# A target density among crystals that contain titanium

The task is to find which of 10 crystals that contain titanium has a density of 6.0 g/cm³, within 0.1 g/cm³. The density is calculated with r2SCAN in VASP 6.6.1, one candidate at a time. Before any calculation, we have the mean atomic mass of each candidate, as listed below.

```
candidate,mean atomic mass (u)
CdTiO3 (cubic perovskite),41.7
ZrTi2C3 (Immm),37.2
HfTi3AlN3 (P-6m2),48.9
Ti2SiN (R-3m),34.5
TiTa2W2C5 (I4/mmm),83.8
HfTi3Ge4 (Pmmm),76.6
Ti3Nb2C2N3 (Imm2),39.5
ZrTi3Se8 (C222),72.2
TiPd (P2_1/m),77.1
K2TiMoO6 (P4/mmm),31.8
```

Earlier results for crystals that contain titanium show that those with a higher mean atomic mass mostly have a higher density. This guides the choice of the next candidate.

1. Starting with Ti2SiN, we find a density of 4.6 g/cm³.
2. The result lies below the target. We therefore turn to a crystal with a higher mean atomic mass, namely HfTi3AlN3 (48.9 u), and obtain 6.8 g/cm³.
3. A linear estimate from the last two results places the target near a mean atomic mass of 43.7 u. The closest candidate left is CdTiO3, with 41.7 u. It yields 6.1 g/cm³.

The search ends with CdTiO3, whose value of 6.1 g/cm³ is close enough to 6.0 g/cm³. It took three runs.